We seek, among 10 crystals that contain arsenic, a crystal whose band gap is 0.67 eV to within 0.06 eV. Each candidate is calculated in turn using WC in PySCF. The geometries used here come from an earlier relaxation with PBEsol. The candidates and their known mean atomic masses:

```
candidate            mean atomic mass (u)
Al2Ga2InAs3P2 (Pm)                     59
Al5InAs6 (Cm)                          58
Cs2AgAsBr6 (P4/mmm)                    93
ErAs (rock salt)                      121
BAs (zinc blende)                      43
Al2Ga3As3P2 (Cm)                       55
GaAl3As4 (Pm)                          56
Nb2AsP (Imm2)                          73
Al2GaIn2As3P2 (Pm)                     64
B2AsN (Cm)                             28
```

Among crystals that contain arsenic, a higher mean atomic mass mostly goes with a smaller band gap, according to earlier results. The search uses this rule. The first candidate is GaAl3As4. Its band gap comes out as 1.08 eV. The result exceeds the target. We therefore choose Nb2AsP, whose mean atomic mass is higher (73 u), and obtain 0.00 eV. Drawing a straight line through the last two points gives a target mean atomic mass of about 62 u. The candidate closest to this is Al2GaIn2As3P2, with 64 u. It yields 0.67 eV. The result for Al2GaIn2As3P2, 0.67 eV, satisfies the condition. The search ends after three runs.